# Searching over the pressure for a wanted lattice parameter a of Os (hcp)

For Os (hcp), we want to find the pressure at which the lattice parameter a comes to 2.752 Å, within 0.001 Å. We answer this with calculations using MACE-MPA-0 in MACE. We cannot choose any setting we like here. The only ones we can run are 0, 2.5, 5 and 7.5 GPa.

The search starts at 0 GPa, where the result is 2.757 Å. Let us use what we know from physics. The current value is too high, and pressure usually shortens the lattice parameters. That points us toward 5 GPa, and the calculation gives 2.746 Å. The last two runs define a straight line, and that line reaches the target near 2.3 GPa. The closest setting on offer is 2.5 GPa. It gives 2.752 Å. Because this is within the tolerance, the search is finished after three runs.